Which of 10 films with (11-20) faces that contain nitrogen has an electron affinity of 4.326 eV (tolerance 0.070 eV)? Candidates are evaluated sequentially with HSEsol in VASP 6.6.1. The calculations used structures relaxed at the PBE level.

For each candidate, the band gap is available from earlier calculations and is given in the table below.

| candidate | crystal structure | film | band gap (eV) |
|---|---|---|---|
| Al2PN(11-20) | P3m1 | 7.0 Å | 2.3 |
| AlGaPN(11-20) | R3m | 5.3 Å | 1.6 |
| Al2InP2N(11-20) | P3m1 | 5.6 Å | 1.4 |
| ScAlGaN3(11-20) | P3m1 | 9.2 Å | 2.1 |
| HgSnPN(11-20) | P3m1 | 7.9 Å | 1.3 |
| Sc2AlInN4(11-20) | P3m1 | 8.7 Å | 2.4 |
| InN(11-20) | wurtzite | 9.0 Å | 1.1 |
| ScInN2(11-20) | R-3m | 9.9 Å | 1.3 |
| BN(11-20) | wurtzite | 5.1 Å | 5.3 |
| B2PN(11-20) | R3m | 5.8 Å | 2.0 |

Candidates are ordered using a trend found earlier for films with (11-20) faces that contain nitrogen, in which a larger band gap mostly goes with a smaller electron affinity.

The first candidate, ScAlGaN3(11-20), gives an electron affinity of 2.993 eV. The result is too low. Next is a crystal with a smaller band gap: InN(11-20), with 1.1 eV. It gives 4.933 eV. A straight line through the last two results places the target at a band gap of about 1.4 eV. The closest remaining candidate is Al2InP2N(11-20) (1.4 eV), which gives 4.321 eV. This crystal meets the criterion. The search ends after three runs.